Target: longitudinal speed of sound of 3.1 km/s ± 0.1 km/s among 10 crystals of four elements. Candidates are calculated one by one with SevenNet-l3i5 in SevenNet. Earlier calculations give the volume per atom of each candidate:

| candidate | structure | volume per atom (Å³) |
|---|---|---|
| LaTiBiO6 | P312 | 14.743 |
| Ca6SiSnO2 | P4/mmm | 21.894 |
| Zr10AlIn6Sn | P-31m | 22.328 |
| MgZnSi2O6 | P2/m | 9.828 |
| Hf2SiSnO8 | I-4m2 | 12.192 |
| Na6ZnAlSn | Cm | 28.364 |
| BaSr2Hf3O9 | P-3m1 | 14.414 |
| Si2Ge2PbC | Imm2 | 20.520 |
| Sn3PbSeS3 | Imma | 26.166 |
| Mn2Cd2Te3Se | P3m1 | 25.416 |

Earlier results for crystals of four elements show that those with a larger volume per atom mostly have a lower longitudinal speed of sound. This guides the choice of the next candidate.

Zr10AlIn6Sn is calculated first and gives 4.3 km/s. The result is too high. Moving to a larger volume per atom, Na6ZnAlSn at 28.364 Å³ gives 3.2 km/s. That is within the tolerance around the target of 3.1 km/s, so this crystal is the answer. The search took two runs.